A wanted volume per atom for SiGeO4 (P2_1): finding the right pressure

In this example, the pressure is sought at which the volume per atom of SiGeO4 (P2_1) reaches 15.051 Å³, within 0.200 Å³. The question is answered by calculations with PBEsol in Quantum ESPRESSO 7.5. The choice of settings is limited, since a run can be set up only at 0, 2, 4 and 8 GPa.

A value of 15.569 Å³ is found in the first run, which is made at 0 GPa. The result obtained so far is too high. This can be corrected by using the fact that pressure lowers the volume per atom. On that basis 2 GPa is chosen, giving 14.348 Å³. The target of 15.051 Å³ lies between the results for the neighbouring settings 0 GPa and 2 GPa, but neither result is within the tolerance. No setting meets the target. The closest is 0 GPa, with 15.569 Å³. A straight line between the two results reaches the target at about 0.8 GPa.